I want to find which of 12 crystals that contain molybdenum has a transverse speed of sound of 4.1 km/s, within 0.1 km/s. I calculate the transverse speed of sound one candidate at a time with MACE-MPA-0 in MACE. The mean atomic mass is already known for every candidate and is listed below.

```json
[
  {"candidate": "VMo3N4 (P-3m1)", "mean atomic mass (u)": 49},
  {"candidate": "HfMo2N3 (P-6m2)", "mean atomic mass (u)": 69},
  {"candidate": "V3Mo (Cmcm)", "mean atomic mass (u)": 62},
  {"candidate": "MoP2 (C2/m)", "mean atomic mass (u)": 53},
  {"candidate": "Ti2MoSi4Ge2 (C222)", "mean atomic mass (u)": 50},
  {"candidate": "Cu5Mo (R-3c)", "mean atomic mass (u)": 69},
  {"candidate": "FeCu2Mo (Pmmm)", "mean atomic mass (u)": 70},
  {"candidate": "MoP2 (Pa-3)", "mean atomic mass (u)": 53},
  {"candidate": "AgMo3 (Cu3Au type)", "mean atomic mass (u)": 99},
  {"candidate": "MoSiC2 (P6_3mc)", "mean atomic mass (u)": 37},
  {"candidate": "NiMo (P4/mmm)", "mean atomic mass (u)": 77},
  {"candidate": "W6Mo (C2/m)", "mean atomic mass (u)": 171}
]
```

Earlier results for crystals that contain molybdenum show that those with a higher mean atomic mass mostly have a lower transverse speed of sound. I use this to guide the choice.

My first calculation is for MoP2 (Pa-3). The result is 1.6 km/s.

That is too low, so I take a crystal with a lower mean atomic mass: MoSiC2, with 37 u. It gives 4.1 km/s.

This is the crystal I was looking for.